### Selecting from sulfur-doped crystals by substitution energy

Task: among 9 sulfur-doped crystals, find one whose substitution energy is -1.07 eV, within 0.20 eV. The substitution energy comes from PBEsol calculations in VASP, done one at a time.

Earlier calculations give the change in volume per atom for each candidate, as listed below.

<table>
<tr><th>candidate</th><th>crystal structure</th><th>defect</th><th>change in volume (%)</th></tr>
<tr><td>Zr4O</td><td>Pm-3m</td><td>S-doped, cell of 35 atoms</td><td>3.08</td></tr>
<tr><td>Si3Ge3N8</td><td>R-3m</td><td>S-doped, cell of 28 atoms</td><td>4.95</td></tr>
<tr><td>PbF2</td><td>R-3m</td><td>S-doped, −3% biaxial strain in the (111) plane, cell of 24 atoms</td><td>4.35</td></tr>
<tr><td>Hf3CN2</td><td>P-3m1</td><td>S-doped, cell of 24 atoms</td><td>3.78</td></tr>
<tr><td>Ca2SnPCl3</td><td>P4/mmm</td><td>S-doped, cell of 28 atoms</td><td>0.69</td></tr>
<tr><td>Ca3SbN</td><td>Pm-3m</td><td>S-doped, cell of 35 atoms</td><td>-1.20</td></tr>
<tr><td>MgZrSb2</td><td>R-3m</td><td>S-doped, cell of 28 atoms</td><td>-2.27</td></tr>
<tr><td>MgSe2O5</td><td>Pbcn</td><td>S-doped, cell of 32 atoms</td><td>-0.91</td></tr>
<tr><td>Mn2B</td><td>I4/mcm</td><td>S-doped, cell of 24 atoms</td><td>2.66</td></tr>
</table>

For sulfur-doped crystals, earlier results show that the substitution energy is mostly higher where the change in volume per atom is larger. This helps in choosing which candidate to try.

The first candidate is S-doped Si3Ge3N8. Its substitution energy comes out as 3.30 eV. The value lies above the target, so the next candidate needs a smaller change in volume per atom. S-doped Ca2SnPCl3, with 0.69 %, gives -0.99 eV. That settles it: this is the crystal that was looked for.